Goal: find the biaxial strain in the (001) plane that brings the volume per atom of TiSnPb2O6 (P2_1/c) to 12.62 Å³, give or take 0.04 Å³. Method: PBEsol, code: the unnamed code. Calculations can be done at -1.5, 0, +1.5 and +3 %, and at no other setting.

Our first setting is +1.5 %. It gives 12.93 Å³.
Our last value was too high, and since stretching a crystal usually gives it more volume, we know where to look next. The run at 0 % gives 12.71 Å³.
Going further in the same direction, we run at -1.5 % and obtain 12.50 Å³.
Between the neighbouring settings -1.5 % and 0 % the result passes through 12.62 Å³, but neither run lands within the tolerance. The nearest is 0 % with 12.71 Å³. A straight line between the two results puts the crossing at about -0.6 %. No setting is found.